Take 9 films with (100) faces. We're looking for an ionisation energy of 7.15 eV, to within 0.09 eV. We compute one candidate at a time, with r2SCAN+rVV10 in the unnamed code. Earlier calculations gave the mean nearest-neighbour distance for every candidate. The table lists them.

| candidate | crystal structure | film | mean nearest-neighbour distance (Å) |
|---|---|---|---|
| ZrTiO4(100) | Pmma | 5.8 Å | 1.9158 |
| PbSe2(100) | I4/mcm | 12.8 Å | 2.6146 |
| ThHfSi2O8(100) | I-4m2 | 10.3 Å | 1.7251 |
| Pb7SeS6(100) | C2/m | 8.6 Å | 2.7244 |
| Na3LiAgBr2Cl3(100) | Imm2 | 7.9 Å | 2.6159 |
| InAgS2(100) | Pna2_1 | 10.5 Å | 2.4358 |
| Bi2SO2(100) | Pnnm | 5.7 Å | 2.2785 |
| KLaTi2O6(100) | I-42m | 5.5 Å | 1.9701 |
| CuSbS2(100) | Pnma | 6.0 Å | 2.3565 |

Here is a useful trend. Among films with (100) faces, when the mean nearest-neighbour distance is larger, the ionisation energy is mostly lower. Earlier results show this. We follow it.

1. We start with KLaTi2O6(100). Its ionisation energy comes out at 5.29 eV.
2. That's below the target. We go for a smaller mean nearest-neighbour distance: ThHfSi2O8(100), with 1.7251 Å. Result: 7.30 eV.
3. Above target. Next is ZrTiO4(100), whose mean nearest-neighbour distance is larger, at 1.9158 Å. We get 6.70 eV.

Here is where the search stands after three runs. Going by the results and the rule that guided us, the crystal we want should have a mean nearest-neighbour distance between 1.7251 Å and 1.9158 Å. No candidate left to try sits in that window. The closest result was for ThHfSi2O8(100), with 7.30 eV.